# Tuning the transverse speed of sound of PbSe (rock salt) through the share of Pb replaced by Sn

The aim is to find the share of Pb replaced by Sn at which the transverse speed of sound of PbSe (rock salt) reaches 1.607 km/s, within 0.010 km/s. Calculations with PET-OMAD-S in UPET are used to answer this. The choice is limited to 0, 25, 50, 75 and 100 %, because runs were possible only at these settings.

At 75 %, the first calculation gives 1.793 km/s. Because the value is too high and one run gives no direction, a second calculation is done at 100 %. The result is 1.895 km/s. A linear estimate based on the last two runs points to about 29 %. We therefore run at 25 %, the closest available setting, and obtain 1.669 km/s. From a straight line through the last two runs, the target should be reached near 4 %. The run at 0 %, the nearest available setting, gives 1.609 km/s. This is within the tolerance, so the search ended after four runs.